For SrO (rock salt), we look for the pressure that gives a band gap of 3.191 eV within 0.009 eV, using AM05 calculations in Quantum ESPRESSO. The setup permits runs at 0, 4, 8, 12 and 16 GPa. No intermediate or further settings enter the calculation.

At 0 GPa, the first calculation yields 3.256 eV. With the first setting at the edge of the range and its value too high, the search has only one direction to go. It proceeds to 4 GPa, which gives 3.226 eV. Drawing a straight line through the last two results, we expect the target at about 8.7 GPa. The run at 8 GPa, the nearest setting, yields 3.193 eV. That meets the tolerance, so no further run is needed.

The table that follows gives the complete list of runs, ordered as we perform them.

| pressure (GPa) | band gap (eV) |
|---|---|
| 0 | 3.256 |
| 4 | 3.226 |
| 8 | 3.193 |